Tuning the electron affinity of PdPtSe2S2 (single layer) by biaxial strain in its plane

Calculations with AM05 in SIESTA were used to determine at which biaxial strain in its plane the electron affinity of PdPtSe2S2 (single layer) came to 4.50 eV, within 0.01 eV. Only the settings -0.8, 0, +0.8 and +1.6 % were available for the runs.

The first value obtained, at +0.8 %, was 4.40 eV. The value lay below the target, but one run did not indicate the direction of change. A second run at -0.8 % gave 4.21 eV. A straight line through the last two runs reached the target at about +1.64 %. The nearest available setting was +1.6 %, which gave 4.50 eV. The search was therefore finished, having reached 4.50 eV within the tolerance.